### Finding the share of Ag replaced by Cu that gives CoAg (WC type) a set density of states near the Fermi level

We sought the share of Ag replaced by Cu at which the density of states near the Fermi level of CoAg (WC type) reached 1.108 states/eV per atom to within 0.002 states/eV per atom, using LDA calculations in GPAW 26.7.0. Only the settings 0, 25, 50, 75 and 100 % were accessible to the calculations.

A first run at 0 % gave 1.192 states/eV per atom. Because the first run, at an extreme setting, already gave a value that was too high, the search could only move in one direction. 50 % came next and gave 1.127 states/eV per atom.

A linear estimate from the last two runs put the target near 65 %, so we ran at 75 %, the closest setting available. It gave 1.113 states/eV per atom. The change was in the right direction but too small, so we went on to 100 %, which gave 1.108 states/eV per atom. It was within the tolerance, so the search stopped there.